Target maximum zone-centre phonon frequency without LO shift of ScCuTeS (Pmm2) by varying the strain along [001] under uniaxial stress

Using UPET 0.3.1 and PET-OMat-S, we sought the strain along [001] under uniaxial stress at which the maximum zone-centre phonon frequency without LO shift of ScCuTeS (Pmm2) comes to 374.0 cm⁻¹, with a tolerance of 0.5 cm⁻¹. No setting other than -3, -2, -1 and 0 % can be run.

First result: 377.4 cm⁻¹, at 0 %. Since the first run was already at an end of the range and came out too high, all remaining settings lie on one side. -1 % is next and gives 374.3 cm⁻¹. That is within tolerance, so no further run is needed. The search took two runs.